The target is a maximum zone-centre phonon frequency without LO shift of 240.04 cm⁻¹ ± 0.70 cm⁻¹ for MgCdTe2 (P3m1). The biaxial strain in the (0001) plane is varied, and each setting is evaluated with PBEsol in VASP. The runs are restricted to the settings -1.5, -0.75, 0, +0.75 and +1.5 %.

At 0 %, the first calculation yielded 245.06 cm⁻¹. Being above the target, this value calls for a second run to show which way to go. At -1.5 %, 252.17 cm⁻¹ was obtained. From a straight line through the last two points, the target is expected at approximately +1.06 %, so the nearest available setting, +0.75 %, was used next, giving 241.59 cm⁻¹. The last step went in the right direction but not far enough, so the next run was made further on, at +1.5 %. It gave 238.24 cm⁻¹. No setting meets the target. The target of 240.04 cm⁻¹ lies between the results for the neighbouring settings +0.75 % and +1.5 %, but neither is within the tolerance. The closest result, 241.59 cm⁻¹, was obtained with +0.75 %. Linear interpolation between the two results reaches the target at about +1.10 %.

The sequence of runs is reproduced in the table that follows.

```
strain (%),"max. phonon at Γ, no LO shift (cm⁻¹)"
0,245.06
-1.5,252.17
0.75,241.59
1.5,238.24
```